This section searches 12 crystals of three elements for one whose minimum direct gap is 1.305 eV, within 0.100 eV. Each candidate is calculated in turn with SCAN in GPAW. The calculations start from structures that had been relaxed beforehand with PBEsol. The table below gives the known mean atomic mass of each candidate.

\begin{tabular}{lr}
\hline
candidate & mean atomic mass (u) \\
\hline
LaCuO2 (R-3m) & 59 \\
PbTiO3 (cubic perovskite) & 61 \\
ScAlN2 (R-3m) & 25 \\
LaNbO4 (P-4m2) & 49 \\
InTlSe2 (I4/mcm) & 119 \\
Ca2PCl (R-3m) & 37 \\
Li4SiO4 (P-1) & 13 \\
La4Ti3O12 (R-3) & 47 \\
Ge2TeS (Cm) & 76 \\
GaAl3N4 (P-43m) & 26 \\
ZrSiO4 (R-3m) & 31 \\
Ga2InP3 (I-4m2) & 58 \\
\hline
\end{tabular}

Since earlier results for crystals of three elements show that those with a higher mean atomic mass mostly have a smaller minimum direct gap, the mean atomic mass of each candidate offered a guide to where its minimum direct gap would lie.

1. For the first candidate, Ge2TeS, the calculated minimum direct gap is 0.511 eV.
2. This is too low, so a crystal with a lower mean atomic mass is next: LaCuO2, whose mean atomic mass is 59 u. It gives 2.799 eV.
3. According to a straight line through the last two results, a mean atomic mass of about 70 u should meet the target. The closest of the remaining crystals is PbTiO3, with 61 u, which gives 2.017 eV.

The search stops without a match. Based on the values obtained so far, a suitable crystal would need a mean atomic mass from 61 u to 76 u, and no remaining candidate has one in that range. Of the crystals computed, PbTiO3 came nearest, with 2.017 eV.